Target: a uniaxial stress of -0.54 GPa for RbTlBi2O4 (C2), within 0.05 GPa. The setting varied is strain along [100] under uniaxial stress, and each run uses PBE in VASP 6.6.1. The choice of setting is confined to -2, -1, +1 and +2 %.

At -1 %, the first result is -0.26 GPa. So far the value is too high. It is known that more stretching needs more tensile stress. Accordingly, -2 % is tried next and gives -0.52 GPa. That is close enough to -0.54 GPa, and the search finishes here.